The search ran over 8 crystals of space group Pm, looking for a minimum direct gap of 1.2 eV within 0.1 eV. Candidates were calculated one after another with PBE+U in VASP. We did not relax the structures in these runs. That had been done beforehand with PBEsol.

The mean atomic mass of every candidate was already known and was listed as follows.

| candidate | mean atomic mass (u) |
|---|---|
| TiCdH2O4 | 28.29 |
| CdSiH2O4 | 25.81 |
| CdGeH2O4 | 31.38 |
| CdSnH2O4 | 37.14 |
| Zr2HfTiO8 | 44.73 |
| Zn2Pb2TeSe3 | 113.71 |
| Cu6MoSnS8 | 53.28 |
| Zn2Cd2TeSe3 | 90.01 |

The choice was guided by earlier results for crystals of space group Pm, where those with a higher mean atomic mass mostly had a smaller minimum direct gap.

The first candidate was Zr2HfTiO8, and its minimum direct gap came out as 3.8 eV.

To bring the value down, the next pick had a higher mean atomic mass. It was Zn2Pb2TeSe3, whose mean atomic mass was 113.71 u, and the result was 1.1 eV.

So this crystal was the one, and the search ended.